Pressure and the density of Li2InSn (Heusler): locating a target value

We want the density of Li2InSn (Heusler) to be 6.15 g/cm³, within 0.04 g/cm³. The question is which pressure gives this. Calculations with r2SCAN in VASP 6.6.1 answer it. Calculations are available only at 0, 2, 4, 6 and 8 GPa.

At 0 GPa, the first calculation gives 5.29 g/cm³. The value so far is too low. We know that pressure raises the density. So the next setting is 4 GPa, on the side this points to. It gives 5.75 g/cm³.

Draw a straight line through the last two results. It meets the target near 7.5 GPa. We run at 8 GPa, the closest setting. The result is 6.13 g/cm³. This meets the target of 6.15 g/cm³ within the tolerance. The search took three runs.